The band gap of SiGeN2O (P2_1) is to reach 4.07 eV within 0.02 eV. The biaxial strain in the (100) plane needed is found by calculations with LDA in Quantum ESPRESSO. The available settings are limited to -2, -1, 0, +1 and +2 %.

The first run, at 0 %, gives 3.96 eV. The value is too low, and the direction is not yet known. A second run at +1 % gives 3.84 eV.

A straight line through the last two runs reaches the target at about −0.9 %. The nearest available setting, −1 %, gives 4.03 eV. The step helped but not enough. Continuing to −2 % gives 4.07 eV. That matches 4.07 eV within tolerance, and the search stops here, after four runs.